At which share of Cd replaced by Zn does the band gap of Cd4TeSe2S (Pmm2) reach 0.347 eV, within 0.007 eV? Calculations with PBE in VASP are used to find it. No settings other than 0, 25, 50, 75 and 100 % can be run.

The first run, at 100 %, gives 0.835 eV. The value from the first run, taken at a range limit, exceeds the target. The search continues on the one open side with 75 %, which gives 0.756 eV. The last step went in the right direction but not far enough. The next run, at 50 %, goes further and gives 0.555 eV. A linear estimate from the last two runs puts the target near 24 %. The next run is at 25 %, the closest setting available, and gives 0.342 eV. This meets the target: 25 % gives 0.342 eV.